## Finding the pressure that gives Rh (fcc) the wanted density of states near the Fermi level

The question here is at which pressure the density of states near the Fermi level of Rh (fcc) reaches 1.206 states/eV per atom, within 0.005 states/eV per atom. I answer it with calculations using WC in Quantum ESPRESSO 7.5. Runs are possible only at the following settings: 0, 5, 10 and 15 GPa.

I start at 5 GPa, which gives 1.271 states/eV per atom. The result lies above the target, and the direction is not yet known. A run at 10 GPa gives 1.237 states/eV per atom. A linear estimate from the last two points puts the target near 14.6 GPa. I run at 15 GPa, the closest setting, and get 1.207 states/eV per atom. The result is within the tolerance, so no further runs are needed. The search took three runs in total.